### Which share of Zn replaced by Hg gives ZnSe (zinc blende) the wanted density

At which share of Zn replaced by Hg does the density of ZnSe (zinc blende) reach 5.38 g/cm³, within 0.10 g/cm³? We answer this with PBEsol calculations in VASP. Calculations can be done at 0, 25, 50, 75 and 100 % only, which sets the resolution of the answer.

At 75 %, the first result is 7.50 g/cm³. The first value is too high, and one point gives no direction. The run at 25 % returns 6.18 g/cm³.

The last step went the right way but not far enough, so we continue to 0 %. It gives 5.35 g/cm³. This is within the tolerance, so the search stops here. An interpolation between the runs puts the exact value of 5.38 g/cm³ at about 0.9 %.